## Searching crystals of space group Fm-3m for a target band gap

Among 10 crystals of space group Fm-3m, we want one whose band gap is 3.256 eV, within 0.100 eV. The band gap is calculated for each candidate in turn, with r2SCAN in GPAW 26.7.0. The crystal structures had been relaxed beforehand with PBEsol.

We already have the mean atomic mass for all candidates, as shown in the table.

```
candidate  mean atomic mass (u)
Ba2MgWO6                     58
KVTl2F6                      61
Li3Ag                        32
K2TaNbO6                     45
Cs3Sb                       130
In3Bi                       138
Ca6SnO8                      32
Na2LiAlH6                     9
Cu3Si                        55
Ta3Nb                       159
```

Within crystals of space group Fm-3m, the band gap is mostly smaller when the mean atomic mass is higher, based on earlier results. We lean on that here.

For the first candidate, Li3Ag, the band gap is 0.000 eV. Since the value is too low, we try Na2LiAlH6, which has a lower mean atomic mass of 9 u. Result: 3.330 eV. That matches the target of 3.256 eV, and the search ends with this crystal.